Target pressure for Mn (Pm-3m): search over volume per atom

The volume per atom is sought at which Mn (Pm-3m) has a pressure of −17 GPa, to within 1 GPa. The pressure is calculated with RPBE using VASP. Calculations are available only at the following settings: 11.718, 12.207, 12.695 and 13.671 Å³.

The first run, at 12.207 Å³, gives 0 GPa. It is known that a smaller volume means a higher pressure. As the value was too high, the search moved to 12.695 Å³, and the result was −7 GPa. Linear estimation from the last two runs places the target near 13.39 Å³. The closest available setting, 13.671 Å³, gives −17 GPa. The deviation from the target is within the tolerance. The search therefore ends.